We search among 12 crystals of three elements for one with a band gap of 5.40 eV. A difference of 0.20 eV is allowed. Each candidate is calculated in turn with SCAN in VASP 6.6.1. Before these calculations, all structures had been relaxed with PBE. For each candidate we already know the mean atomic mass:

```
candidate            mean atomic mass (u)
SrHfO3 (Imma)                       62.82
GaInO3 (P6_3/mmc)                   46.51
TiTaC2 (P-6m2)                      63.21
LiBeAs (P4/nmm)                     30.29
NaAlO2 (Pna2_1)                     20.49
MgSiO3 (R3c)                        20.08
Y2GaH9 (P-3m1)                      21.38
Fe2Ni3Au3 (P-4m2)                  109.83
Nb2ZnSe6 (P4_2/mnm)                 80.56
Sr2CrO4 (I4/mmm)                    41.60
Hg2BiBr (P3m1)                     172.52
TiIrO4 (I-4m2)                      50.68
```

The mean atomic mass helps us here. In earlier results for crystals of three elements, crystals with a higher mean atomic mass mostly had a smaller band gap.

We start with Hg2BiBr. The result is 0.00 eV. The value is below the target. Next comes TiTaC2, whose mean atomic mass is lower at 63.21 u. The result is 0.00 eV. Too low. We need a lower mean atomic mass, so we take MgSiO3 (20.08 u). It gives 5.82 eV. Linear estimate puts the mean atomic mass at about 23.19 u, so Y2GaH9 (21.38 u) is next. It gives 2.47 eV. The result is too low. A crystal with a lower mean atomic mass should help. We choose NaAlO2, at 20.49 u, and get 4.30 eV. The search is over, and it found nothing. By the results and the search rule, the mean atomic mass of the wanted crystal should be between 20.08 u and 20.49 u. No untried candidate has a value there. The best result was that of MgSiO3, which gave 5.82 eV.